This search looks for the strain along a shortest lattice vector under uniaxial stress at which Ga4Te2SeS (single layer) has an electron affinity of 3.91 eV, within 0.02 eV. Each run uses LDA in SIESTA 5.4.2. The structures used here come from an earlier relaxation with PBEsol. Runs are available only at -2, -1, 0, +1 and +2 %.

The search starts at +2 %. The result is 4.23 eV. The starting setting was the most extreme one available. Its value exceeded the target. Settings on the far side do not exist, so the search moved the other way. With +1 %, the value is 4.16 eV. A straight line through the last two runs reaches the target at about -2.6 %. The nearest available setting is -2 %. It gives 3.92 eV. This value lies close enough to the target of 3.91 eV. The search is complete.